Tuning the mean nearest-neighbour distance of Ti5Nb2C3N4 (R3m) by pressure

At which pressure does the mean nearest-neighbour distance of Ti5Nb2C3N4 (R3m) reach 2.1364 Å, within 0.0020 Å? SevenNet-0 calculations in SevenNet are used to find out. Runs are restricted to 0, 4, 8 and 16 GPa, with no intermediate settings possible.

Starting from 0 GPa gives 2.1543 Å. The search moves to 4 GPa, because the value is too high and pressure usually brings the atoms closer together. The result there is 2.1453 Å.

A linear estimate from the last two points gives about 8.0 GPa. The closest setting available, 8 GPa, gives 2.1365 Å. With the result this close to 2.1364 Å, within the tolerance, no further runs are needed. The search took three runs.